### A formation energy to order: choosing from crystals that contain zinc

Among 16 crystals that contain zinc, I looked for a formation energy of -1.402 eV/atom to within 0.090 eV/atom, calculating one candidate at a time with LDA in VASP 6.6.1.

For each candidate, the volume per atom is known from earlier calculations. Here are the values.

```
candidate	structure	volume per atom (Å³)
ZnCd3Se4	P-43m	25.8
Zn2GeSe4	I-42m	23.0
ZnSnN2	Pm	13.1
MgZn2Se3	P3m1	22.9
Zn5Te4S	R3m	25.4
TiZnWO6	Cm	11.3
ZnCdO2	P3m1	13.4
TiZnTeO6	Cm	11.4
ZnPtSn2	P-3m1	20.2
Li2Zn2GaSb	R3m	17.5
Zn3Pb2Te4Se	Imm2	31.7
ZnCuF4	Cmmm	10.9
MgZn2O3	Cm	11.5
Mg4ZnCdO6	P2/m	9.7
ZnCuO2	P-4m2	11.0
Zn2Si2Sb3As	C2	25.0
```

For crystals that contain zinc, earlier results show a clear tendency: a larger volume per atom mostly comes with a higher formation energy. I let this guide the choice.

First up is TiZnWO6, with a formation energy of -2.579 eV/atom.

Falling short of the target, I turned to a crystal with a larger volume per atom, ZnPtSn2 at 20.2 Å³. It gives -0.350 eV/atom.

A linear estimate points to a volume per atom of roughly 16.0 Å³. Among the remaining crystals, Li2Zn2GaSb is closest at 17.5 Å³, and its result is -0.225 eV/atom.

The result for Li2Zn2GaSb moved away from the target, against the rule of thumb, so the volume per atom is not all that counts. I carried on with the search. Since the value is too high, I chose MgZn2O3, with a volume per atom of 11.5 Å³, which is smaller. The result is -2.150 eV/atom.

Drawing a straight line through the last two results, I expect the target near a volume per atom of 13.8 Å³. The closest candidate left is ZnCdO2, at 13.4 Å³, which gives -1.415 eV/atom.

This is the crystal I was looking for, and the search ends after five runs.